We search 16 films with (0001) faces for a work function of 2.53 eV. The tolerance is 0.10 eV. Candidates are calculated one after the other with r2SCAN in the unnamed code.

Known values of mean nearest-neighbour distance from earlier calculations:

```
candidate	crystal structure	film	mean nearest-neighbour distance (Å)
Na3Bi(0001)	P6_3/mmc	11.2 Å	3.2418
Mg2PtSn(0001)	P6_3/mmc	8.4 Å	2.7172
Cu(0001)	hcp	10.3 Å	2.5199
Cu2Sn3(0001)	P6_3/mmc	6.3 Å	2.6541
Nb3S4(0001)	P6_3/m	8.4 Å	2.4259
Co(0001)	hcp	9.9 Å	2.4231
Mn3Ir(0001)	–	8 Å, Mn at the surface	2.3509
Ga3Pt2(0001)	P-3m1	10.5 Å	2.5561
ZrFe6Ge4(0001)	R-3m	13.1 Å	2.5447
Pt2Sn3(0001)	P6_3/mmc	19.5 Å	2.7287
Pt2Bi3Sb(0001)	R-3	11.9 Å	2.7452
Zr3C2(0001)	R-3c	10.7 Å	2.2610
Ba2Sr7(0001)	P-3m1	12.3 Å	4.0730
Cu3Sn(0001)	P6_3/mmc	6.4 Å	2.6177
PaPt3(0001)	P6_3/mmc	5.0 Å	2.8431
MoSiSn(0001)	P3_212	11.7 Å	2.5875
```

Among films with (0001) faces, those with a larger mean nearest-neighbour distance mostly have a smaller work function, according to earlier results. The search uses this trend.

1. For Cu3Sn(0001), the first candidate, the work function is 4.62 eV.
2. This is too high, so a crystal with a larger mean nearest-neighbour distance is next: Na3Bi(0001), with 3.2418 Å. It gives 3.82 eV.
3. Too high, so a crystal with a larger mean nearest-neighbour distance is tried: Ba2Sr7(0001), at 4.0730 Å, which gives 2.54 eV.

The tolerance is met. The search is complete after three runs.